Which strain along [100] under uniaxial stress gives Ge4TeSe2S (Pm) a transverse strain of 0.38 %, within 0.04 %? Runs with r2SCAN+rVV10 in VASP 6.6.1 are carried out until this is settled. Runs are available at -1.5, -0.75, +0.75 and +1.5 % and at no other settings.

The run at +1.5 % serves as a starting point and gives -0.42 %. It is known that a crystal that is stretched in one direction usually shrinks across it. With the present value too low, the search therefore continues with +0.75 %, and the result is -0.22 %.

According to a straight line through the last two points, the target lies at roughly -1.50 %. At -1.5 %, the nearest available setting, the value is 0.40 %. The result falls within the tolerance, and the search stops after three runs.

The following table records each of the preceding runs, arranged in the order in which they were made.

| strain (%) | transverse strain (%) |
|---|---|
| 1.5 | -0.42 |
| 0.75 | -0.22 |
| -1.5 | 0.40 |